SrTiO3 (cubic perovskite): strain along [111] under uniaxial stress required for a given density

Objective: a density of 5.02 g/cm³ ± 0.01 g/cm³ for SrTiO3 (cubic perovskite), reached by adjusting the strain along [111] under uniaxial stress. Method: PBE, run in VASP. No settings other than -3, -1.5, 0, +1.5 and +3 % can be run.

Starting at 0 %, the result is 4.98 g/cm³.

Status: the value is too low. It is known that stretching a crystal usually lowers its density. Setting −1.5 % lies on the side this indicates, and its result is 5.02 g/cm³.

This is within tolerance of the target, and the search ends.